For Al3P2N (P3m1), the biaxial strain in the (0001) plane is sought at which the in-plane stress comes to 3.431 GPa (within 0.600 GPa). The runs use LDA in CP2K 2026.2. The accessible settings are limited to -3, -1.5, +1.5 and +3 %.

A first run at −1.5 % yields −3.295 GPa.

The result so far is too low. As more stretching needs more tensile stress, the search moves to +1.5 %, which yields 3.025 GPa.

That is within the tolerance. The search stops here, after two runs.